# Screening crystals that contain vanadium for a specified formation energy

Which of 9 crystals that contain vanadium has a formation energy of -0.485 eV/atom, within 0.020 eV/atom? We calculate the formation energy with PBE+D3(BJ) in VASP 6.6.1, one candidate at a time. The starting point is the volume per atom of each candidate, which earlier calculations supply as follows.

| candidate | structure | volume per atom (Å³) |
|---|---|---|
| VMo2SnS8 | P-6m2 | 18.2 |
| VAlSe2S2 | P2/m | 19.1 |
| ScVAs3I3 | Pm | 27.7 |
| TaVMo2Se8 | P-6m2 | 20.0 |
| V2O5 | C2/m | 11.8 |
| HfVSe3S | P3m1 | 21.0 |
| VSe2 | CdI2 type | 18.8 |
| VWSe4 | P-3m1 | 19.5 |
| VSn2Se3S3 | P3m1 | 22.0 |

Among crystals that contain vanadium, a larger volume per atom mostly goes with a higher formation energy, as earlier results show. The search uses this relation to choose its candidates.

The search starts with HfVSe3S. Its formation energy is -1.055 eV/atom.

The value lies below the target. We therefore choose ScVAs3I3, with a larger volume per atom of 27.7 Å³, and obtain -0.491 eV/atom.

The result meets the target of -0.485 eV/atom, so this crystal is the one sought.